Selecting from crystals of space group Pc by formation energy

We now ask which of 9 crystals of space group Pc has a formation energy of -0.877 eV/atom, within 0.080 eV/atom, calculating the formation energy for one candidate at a time with PBEsol in VASP 6.6.1. The following table summarises the volume per atom for all candidates, as obtained in earlier calculations.

```
candidate  volume per atom (Å³)
ZrHfS4                   19.241
TaAlO4                    9.734
TaNbSb2                  20.667
TaNbN2                   10.653
TaNbP2                   15.501
TaNbAs2                  17.124
ZrSnS4                   20.510
NaLiB2O4                 10.390
HfWO4                    10.783
```

For crystals of space group Pc, earlier results suggest that the volume per atom and the formation energy tend to rise together: a larger volume per atom mostly comes with a higher formation energy. This helps us choose among the candidates. Our first choice is ZrHfS4, for which we obtain -1.560 eV/atom. Since the value is too low, the search turns to a larger volume per atom, choosing TaNbSb2 (20.667 Å³). It gives -0.109 eV/atom. A linear estimate from the last two results places the target near a volume per atom of 19.912 Å³. Among those left, ZrSnS4 comes closest with 20.510 Å³, and the calculation gives -0.882 eV/atom. With this result inside the tolerance, we have found the crystal we were looking for.